The task is to find the biaxial strain in the (001) plane at which the density of Hf2VWO8 (C2/m) reaches 8.33 g/cm³, within 0.01 g/cm³. Calculations with PBE in VASP answer it. Only -3, -2, -1 and 0 % can be used. Other settings are not available for runs.

At 0 %, the first calculation gives 8.27 g/cm³.

The value so far is too low. It is known that stretching a crystal usually lowers its density. The next setting is therefore -2 %. It gives 8.40 g/cm³.

A linear estimate from the last two runs points to about -0.9 %. The closest setting that can be used is -1 %. The result there is 8.33 g/cm³.

The target is met. The search ends here, after three runs.